## A search over the biaxial strain in the (001) plane for a target strain normal to the plane of Ti2NbCo8Cu (Pmm2)

For Ti2NbCo8Cu (Pmm2), the strain normal to the plane depends on the biaxial strain in the (001) plane. The aim is a strain normal to the plane of -1.924 %, within 0.200 %. We calculate it with r2SCAN in VASP. The choice of setting is limited. A run can be made at -2, -1, +1 and +2 % only.

The first setting is +1 %. It gives -0.939 %.

The current value is too high. We recall that a crystal that is stretched in a plane usually gets thinner across it. This points to +2 % as the next setting, and the calculation gives -1.850 %.

That value falls within the tolerance, and the search stops here.